This section reports on a search for the share of In replaced by Al at which GaIn4As5 (Cm) attains a band gap of 0.43 eV, with a tolerance of 0.06 eV. All runs use PBE in CP2K. The geometries were not relaxed in the present calculations. They had been relaxed earlier with PBEsol. Only the settings 0, 37.5, 50, 75 and 100 % are open to calculation in the present work.

The initial run was made at 100 % and produced 1.25 eV.

The first run used the setting at one end of the range, and its value came out too high. That leaves only the settings on one side, so 75 % is tried next. It gives 0.80 eV.

A linear estimate from the last two results places the target at about 54 %. The run was made at 50 %, the closest setting available, and yielded 0.42 eV.

This lies within the tolerance of the target, and the search is concluded after three runs.